The question is which of 12 crystals of two elements reaches a minimum direct gap of 0.502 eV, to within 0.100 eV. Each candidate is calculated in turn using PBE+rVV10L in VASP. The crystal structures had been relaxed with PBE before these calculations.

The candidates and their known mean atomic masses are listed in the table.

| candidate | structure | mean atomic mass (u) |
|---|---|---|
| Si3N4 | P6_3/m | 20.0 |
| SiGe | P3m1 | 50.4 |
| TiO2 | Pnma | 26.6 |
| CuCl | wurtzite | 49.5 |
| HgTe | P3_221 | 164.1 |
| CsI | CsCl type | 129.9 |
| SnO2 | Pbcn | 50.2 |
| Cs3Sb | Fm-3m | 130.1 |
| BAs | zinc blende | 42.9 |
| SiGe | zinc blende | 50.4 |
| SiC | wurtzite | 20.0 |
| AlP | wurtzite | 29.0 |

The next candidate was chosen using a trend from earlier results for crystals of two elements: a higher mean atomic mass mostly goes with a smaller minimum direct gap.

The first calculation, for Cs3Sb, gives 0.941 eV. Too high, so a crystal with a higher mean atomic mass is tried: HgTe, at 164.1 u, which gives 0.597 eV. This is within the tolerance, and the search ended after two runs with this crystal.